Goal: among 11 crystals of three elements, find one whose formation energy is −1.42 eV/atom within 0.06 eV/atom. Calculations use PBEsol in VASP, one crystal at a time. Earlier calculations provide the following values of mean nearest-neighbour distance for the candidates.

| candidate | structure | mean nearest-neighbour distance (Å) |
|---|---|---|
| TiPb2O6 | C222 | 1.911 |
| Si4Ge7Sn3 | R3m | 2.456 |
| BaFe2Se4 | P6_322 | 2.453 |
| Co6PdIr3 | Pm | 2.501 |
| Sc2CoPb | P4/mmm | 2.805 |
| Hf3C2N | Immm | 2.278 |
| Ga3In2As5 | Cm | 2.488 |
| SrCeO3 | P3m1 | 2.282 |
| TaCo2Mo | Pmmm | 2.603 |
| Al5As3P2 | Cm | 2.405 |
| Hf6Ga2Fe | P-62m | 2.709 |

Among crystals of three elements, mean nearest-neighbour distance and formation energy mostly rise together: a larger mean nearest-neighbour distance tends to mean a higher formation energy. This guides our choice. The first candidate is TaCo2Mo. Its formation energy comes out as −0.06 eV/atom. This is too high, so we pick a crystal with a smaller mean nearest-neighbour distance: Hf3C2N, at 2.278 Å. It gives −1.41 eV/atom. This crystal fits, and the search is done after two runs.